### Which of the crystals that contain yttrium comes closest to the wanted band gap

This page tracks a search through 15 crystals that contain yttrium for a band gap of 6.56 eV within 0.20 eV, with each candidate calculated separately in the unnamed plane-wave code at the r2SCAN+rVV10 level. We start from the mean nearest-neighbour distance of each candidate, which earlier calculations provide, as shown in the following table.

```
candidate    structure  mean nearest-neighbour distance (Å)
YTaO4             C2/c                                1.959
YPbAsI2          P-6m2                                3.056
Y5Sc3In4N12      I-4m2                                2.302
YNbO4             C2/m                                1.967
LaYNb2O8            C2                                1.962
CsY2CuS4          Cmcm                                2.608
YAl2N3           P-3m1                                2.138
LuYNi2Sb2        P-4m2                                2.702
YZn3C2          P6/mmm                                2.352
YIO             P4/nmm                                2.613
Y2Ge2Te5         P-3m1                                2.981
YPO4          I4_1/amd                                1.667
Y2Bi2NCl          P3m1                                2.827
YPbPI2           P-6m2                                3.020
YSc2Al3N6           Cm                                2.013
```

The choice is guided by a pattern seen in earlier results for crystals that contain yttrium: a larger mean nearest-neighbour distance mostly comes with a smaller band gap.

A first calculation for Y5Sc3In4N12 gives a band gap of 0.86 eV.

Below target. The next choice is YPO4, with a smaller mean nearest-neighbour distance of 1.667 Å. Its result is 6.60 eV.

This is the crystal we were looking for, so the search ends here, after two runs.